**Finding the pressure that gives BaSrZr2O6 (Imm2) the wanted volume per atom**

I need the pressure at which BaSrZr2O6 (Imm2) has a volume per atom of 13.75 Å³, with a tolerance of 0.06 Å³. To find it I ran r2SCAN calculations in VASP at several settings. The settings open to me are 0, 4, 8 and 16 GPa. Nothing in between can be run.

The first run, at 0 GPa, gives 14.43 Å³. Status: the value is too high. From physics, pressure lowers the volume per atom. I therefore ran 4 GPa next, which returned 14.09 Å³.

From the last two runs, a linear estimate points to about 8.0 GPa, so I chose 8 GPa as the nearest available setting. It gives 13.78 Å³. This value is acceptable, and I stopped the search.